Adjusting the pressure to give Ti2Al5Co (P4/mmm) a chosen mean nearest-neighbour distance

For Ti2Al5Co (P4/mmm), the task is to find the pressure at which the mean nearest-neighbour distance comes to 2.669 Å, give or take 0.001 Å. The runs were done with PET-OMat-S in UPET. Since the calculations can only be done at 0, 1.5, 3 and 4.5 GPa, the question really comes down to which of these settings gets closest.

Starting at 0 GPa, the value is 2.689 Å.

The current result is too high, and pressure usually brings the atoms closer together. Putting those two together, the next setting to try was 3 GPa. It gave 2.669 Å.

Since this is within the tolerance, the search is finished, with two runs in total.